Which of 11 crystals of space group C2 has a minimum direct gap of 1.5 eV, within 0.2 eV? I calculated the minimum direct gap with mBJ in VASP 6.6.1, one candidate at a time. The atomic positions and cells had been relaxed with PBE before I ran these calculations.

Each candidate's mean atomic mass was available before the search:

```json
[
  {"candidate": "Li2Al2TeSe3", "mean atomic mass (u)": 54.0},
  {"candidate": "HfSi3O8", "mean atomic mass (u)": 32.6},
  {"candidate": "B3BiO6", "mean atomic mass (u)": 33.7},
  {"candidate": "SnSiO4", "mean atomic mass (u)": 35.1},
  {"candidate": "HfSi2O6", "mean atomic mass (u)": 36.7},
  {"candidate": "Si2GeO6", "mean atomic mass (u)": 25.0},
  {"candidate": "Ti2GeO6", "mean atomic mass (u)": 29.4},
  {"candidate": "GePb2O6", "mean atomic mass (u)": 64.8},
  {"candidate": "Si3GeO8", "mean atomic mass (u)": 23.7},
  {"candidate": "Si2SnS6", "mean atomic mass (u)": 40.8},
  {"candidate": "Si4GeSnO12", "mean atomic mass (u)": 27.5}
]
```

Earlier results offer a useful hint for crystals of space group C2. Those with a higher mean atomic mass mostly have a smaller minimum direct gap, so I chose with that in mind. I began with HfSi2O6 and got 7.9 eV. That is too high, so next comes a crystal with a higher mean atomic mass: Li2Al2TeSe3, with 54.0 u. It gives 3.6 eV. By a straight line through the last two points, the target should lie at a mean atomic mass near 62.4 u. I chose GePb2O6 (64.8 u) and got 1.4 eV. This crystal fits the target of 1.5 eV, and I stopped there after three runs.